# Search among crystals of the CdI2 type for a set net spin moment per atom

Which of 8 crystals of the CdI2 type has a net spin moment per atom of 0.478 μB, within 0.050 μB? We calculate the net spin moment per atom one candidate at a time with LDA (VWN) in FLEUR. Before these calculations, all structures were relaxed with a different method, PBEsol.

Earlier calculations give the density of states near the Fermi level of each candidate:

```
candidate  DOS within 0.2 eV of the Fermi level (states/eV per atom)
Co2Ir                                                           1.37
Fe2Pt                                                           1.21
Fe2Pd                                                           1.16
Co2Pd                                                           0.87
Ni2Pd                                                           1.73
Ni2Pt                                                           1.64
Fe2Ni                                                           1.38
FeNi2                                                           1.00
```

Among crystals of the CdI2 type, a higher density of states near the Fermi level has mostly gone with a smaller net spin moment per atom in earlier results, and the search uses this as a guide.

First, Co2Ir: the result is 1.055 μB. The result exceeds the target. We move to a higher density of states near the Fermi level and take Ni2Pt (1.64 states/eV per atom), which yields 0.504 μB. This is within the tolerance, so this crystal is the one sought.